The strain along [001] under uniaxial stress is varied until the calculated band gap of PbTiO3 (I4/m) comes within 0.01 eV of 2.89 eV. All runs use r2SCAN in the unnamed code. The crystal structures were relaxed beforehand with PBE, a different method from the one used for these values. Calculations can be carried out only at the following settings: -2, -1, 0, +1 and +2 %.

Starting at 0 %, the calculation gives 2.75 eV. The value lies below the target. To establish the direction, a second run is made at −2 %, with the result 2.88 eV. As this is within the tolerance of the target value, no further runs were made. The search required two runs.